We sought the biaxial strain in the (0001) plane at which YAuO2 (P6_3/mmc) had a density of 8.22 g/cm³, within 0.01 g/cm³, and answered the question with PBEsol in VASP. Calculations could be performed at -0.5, 0, +0.5 and +1 %, and at these settings alone.

The search began at +0.5 %, where the value came out at 8.11 g/cm³. Because stretching a crystal usually lowers its density, and the value up to this point was too low, -0.5 % was taken as the next setting. It yielded 8.22 g/cm³. This lay within the tolerance of the target, and the search ended there after two runs.